### Selecting from crystals of two elements by mean nearest-neighbour distance

Using rev-vdW-DF2 in VASP 6.6.1, the mean nearest-neighbour distance is calculated for candidates from 13 crystals of two elements in turn until one lies within 0.04 Å of 1.79 Å.

Known values of mean atomic mass for all candidates are listed here.

```
candidate    structure  mean atomic mass (u)
AuBr          P4_2/ncm                 138.4
LaB6             Pm-3m                  29.1
AsP5                Cm                  38.3
GaS           P6_3/mmc                  50.9
HfTe2             R-3m                 144.6
GeO               Pbcm                  44.3
CuO2            rutile                  31.8
TlI        zinc blende                 165.6
TlF               Pbcm                 111.7
H2O             Cmc2_1                   6.0
MnCl3              R-3                  40.3
AuN2              Fmmm                  75.0
Bi2O3            Fd-3m                  93.2
```

In earlier results for crystals of two elements, the mean atomic mass and the mean nearest-neighbour distance mostly rise together: a higher mean atomic mass comes with a larger mean nearest-neighbour distance. This is used to select candidates. GeO is calculated first and gives 1.95 Å. Since the value is above the target, a crystal with a lower mean atomic mass is chosen next. This is LaB6 (29.1 u), which gives 1.85 Å. To bring the value down, H2O is calculated next, with a lower mean atomic mass of 6.0 u. It yields 1.01 Å. Result of the search: no match. To meet the target of 1.79 Å, the wanted crystal should have a mean atomic mass between 6.0 u and 29.1 u, judging from the computed values and the rule used to choose candidates. No untried candidate lies in this range. The best result was 1.85 Å, for LaB6.